Candidates from a set of 10 crystals that contain nitrogen are calculated in turn, with PBEsol in GPAW 26.7.0, until one has a band gap within 0.10 eV of 5.15 eV. Prior to the calculations, each structure was relaxed using r2SCAN. The table gives the known mean atomic mass for every candidate.

```
candidate	mean atomic mass (u)
TaNbCN (P4/mmm)	75
TiNb5N6 (Cmmm)	50
ZrTi3N4 (R-3m)	36
Zr6CN3 (R3)	60
LiSi2N3 (Cmc2_1)	18
Sc3Al3Ga2N8 (Cmm2)	29
Ta2Mo2CN (P2/m)	97
GaN (wurtzite)	42
GaAlN2 (P-4m2)	31
Al5InN6 (Cm)	28
```

The choice is guided by earlier results for crystals that contain nitrogen. In these, a higher mean atomic mass mostly accompanies a smaller band gap.

The first candidate is Zr6CN3. Its band gap comes out as 0.00 eV. Since the value is too low, the search moves to a lower mean atomic mass. LiSi2N3, with 18 u, gives 5.17 eV. This crystal fulfils the condition. The search ends after two runs.